**Matching a target change in volume per atom among point defects in crystals that contain sulfur**

We search 12 point defects in crystals that contain sulfur for one with a change in volume per atom of 2.1 % within 0.1 %, calculating the change in volume per atom with MACE-MPA-0 in MACE for one candidate at a time. Earlier calculations report the distance to the site's neighbours of all candidates, and the table below summarises these values.

```
candidate   crystal structure                      defect  mean distance to neighbours (Å)
CsLaS2                   R-3m   P-doped, cell of 28 atoms                           2.9028
Co3Sn2S2                 R-3m                    12.5% Sb                           2.7197
Zn2CdSeS2                P3m1  In-doped, cell of 24 atoms                           2.5863
ZnCu2GeS4              Pmn2_1                    12.5% Ga                           2.3538
Mg6TeSe3S2               P3m1  Cl-doped, cell of 36 atoms                           2.8117
ScIn3S6                    R3  Ga-doped, cell of 40 atoms                           2.5798
MgS                    P6_3mc  Cu-doped, cell of 32 atoms                           2.3757
LiGaS2                  I-42d  As-doped, cell of 32 atoms                           2.4598
ZnAlGaS4                  I-4   B-doped, cell of 35 atoms                           1.9832
IrS2                     Pa-3  Ru-doped, cell of 24 atoms                           2.3448
Al2In2S5O                  C2                      25% Sn                           2.6642
Cu2ZnSnS4               I-42m  Mo-doped, cell of 40 atoms                           2.3248
```

We rely on earlier results for point defects in crystals that contain sulfur, in which a larger distance to the site's neighbours mostly accompanies a larger change in volume per atom, to select among the candidates. The first candidate, As-doped LiGaS2, gives 1.0 %. Since the result is too low, the next candidate has a larger distance to the site's neighbours. For Al2In2S5O with 25% Sn (2.6642 Å), we obtain 2.3 %. The last two results place the target at a distance to the site's neighbours of about 2.6328 Å on a straight line. Nearest among the remaining crystals is In-doped Zn2CdSeS2 (2.5863 Å), which gave 2.2 %. This crystal therefore matches the target of 2.1 %, and the search stops after three runs.